Using GPAW with r2SCAN, we search for the share of In replaced by Al that gives GaInAs2 (Cm) a lattice parameter b of 4.11 Å, accepting any result within 0.01 Å of this value. Runs are available at 0, 33.3, 66.7 and 100 % and at no other setting.

The first run, at 0 %, gives 4.16 Å.

With the first run placed at the outermost setting and its result above the target, every remaining candidate lies on one side. The next step is 33.3 %, and it gives 4.11 Å.

That is close enough to the target, so the search stops at this point, having taken two runs.